### Searching crystals that contain zinc for a given elastic constant C11

Among 12 crystals that contain zinc, one with an elastic constant C11 of 208.2 GPa is sought, within 6.0 GPa. The elastic constant C11 comes from MACE-MPA-0 runs in MACE, one candidate after the other.

Earlier calculations give the formation energy of each candidate:

| candidate | formation energy (eV/atom) |
|---|---|
| Zn2CuO3 (P3m1) | -1.21 |
| Zn3Cd2Te3Se2 (R3m) | -0.54 |
| YZnAlPd (F-43m) | -0.61 |
| ZnCoTe2 (R-3m) | -0.08 |
| EuZnTe2 (R-3m) | -0.86 |
| Ca2ZnO3 (P-3m1) | -2.51 |
| Mg2Zn3CdSe6 (P3m1) | -0.87 |
| ZnAu2SnTe4 (I-42m) | -0.20 |
| CaZn10Cd (P6/mmm) | -0.07 |
| ZnCuTeS (R3m) | -0.38 |
| ZnFe2Se4 (spinel) | -0.34 |
| Zn4Ga2O7 (P6_3/mmc) | -1.71 |

The choice is guided by earlier results for crystals that contain zinc: where the formation energy is higher, the elastic constant C11 is mostly lower. The first candidate is ZnFe2Se4, with an elastic constant C11 of 90.8 GPa. That is too low, so the next candidate has a lower formation energy: Zn4Ga2O7, at -1.71 eV/atom. It gives 206.6 GPa. This crystal meets the target of 208.2 GPa, and the search ends after two runs.